**Search over share of Se replaced by Te for a wanted lattice parameter b of Mo4Se3S5 (Pm)**

Sought: the share of Se replaced by Te at which Mo4Se3S5 (Pm) has a lattice parameter b of 3.273 Å, within 0.005 Å. Calculations with LDA in CP2K 2026.2. Of all settings, only 0, 33.3, 66.7 and 100 % can be used for runs.

Run 1 at 33.3 %: 3.209 Å. Too low, direction unknown from one run. Second run at 66.7 % gives 3.240 Å. Correct direction but too small a step. Run at 100 % gives 3.270 Å. The search is complete after three runs, as this result lies within tolerance.